At what biaxial strain in the (010) plane would the volume per atom of PdPt3SiGe3 (Pm) reach 16.367 Å³, within 0.010 Å³? Calculations with SevenNet-l3i5 in SevenNet were used to find out. Only a fixed set of settings was available for the simulations: -1.6, -0.8, 0, +0.8 and +1.6 %.

At 0 %, the starting point, the result was 16.481 Å³. The value so far was too high. Since stretching a crystal usually gives it more volume, the next run used −0.8 %, which gave 16.426 Å³. Fitting a straight line to the last two runs gave an estimate of about −1.66 %. The closest available setting was −1.6 %, and it yielded 16.368 Å³. At −1.6 %, with 16.368 Å³, the target of 16.367 Å³ was met. The search took three runs.